Target: Grüneisen parameter of 0.581, within 0.020, among 10 crystals of space group P-43m. Method r2SCAN, program VASP 6.6.1, one candidate per run. For reference, the Debye temperature of each candidate, known from previous calculations, is tabulated here.

```
candidate,elastic Debye temperature (K)
Mg4TeSe3,243.97
Mg3HgTe4,174.50
Cu3PSe4,268.10
Si3GeC4,1030.54
SiGe3C4,819.58
MgHg3Te4,146.02
Ga3BN4,773.29
Mg4Te3Se,211.65
Cu3AsSe4,245.29
GaB3N4,1249.13
```

Among crystals of space group P-43m, earlier results indicate that a higher Debye temperature mostly goes with a larger Grüneisen parameter. The choice of candidates was guided by this.

1. First run, Ga3BN4: Grüneisen parameter 0.969.
2. The value exceeds the target. A lower Debye temperature is chosen, that of Mg3HgTe4 (174.50 K), giving 0.575.

This crystal is the one sought, and the search ends here.